At which pressure does FeCo2Ni3 (C2/m) have a maximum atomic spin moment of 2.57 μB? A deviation of up to 0.01 μB is accepted. The search uses PBEsol calculations run in the unnamed code. Calculations can be performed at 0, 5, 10 and 20 GPa and at no other setting.

A first run at 0 GPa gives 2.64 μB. Run 1 used the outermost setting. The value was above the target. Settings past this end do not exist. The search therefore continues inward with 10 GPa. This run gives 2.57 μB. This value is within the tolerance around the target of 2.57 μB. The search is complete after two runs.